Finding the strain along [0001] under uniaxial stress that gives Ga3InSeS3 (P3m1) a chosen volume per atom

Our target is a volume per atom of 23.45 Å³ for Ga3InSeS3 (P3m1), with a tolerance of 0.03 Å³. The setting we vary is the strain along [0001] under uniaxial stress, and each run uses PBE+D3(BJ) in the unnamed code. Only the settings -3, -2, -1 and 0 % can be used for runs.

A first run at −3 % yields 22.89 Å³. The next run uses −2 %. It was chosen because the value so far is too low and because stretching a crystal usually gives it more volume. The result is 23.07 Å³. A straight line through the last two runs reaches the target at about +0.1 %. The nearest setting available is 0 %, which gives 23.45 Å³. The result is within the tolerance, which ends the search.